Finding the share of Hf replaced by Nb at which HfC (rock salt) reaches a chosen bulk modulus

Calculations with PET-OMAD-S in UPET are used to find out which share of Hf replaced by Nb brings the bulk modulus of HfC (rock salt) to 253 GPa, to within 2 GPa. Only a fixed set of settings is available for the runs, namely 0, 25, 50, 75 and 100 %.

At 75 %, the first calculation gives 264 GPa.

The result lies above the target, but with only one run it is not clear which way to move. A second run at 50 % gives 254 GPa. Since this lies within the tolerance, no further runs are needed.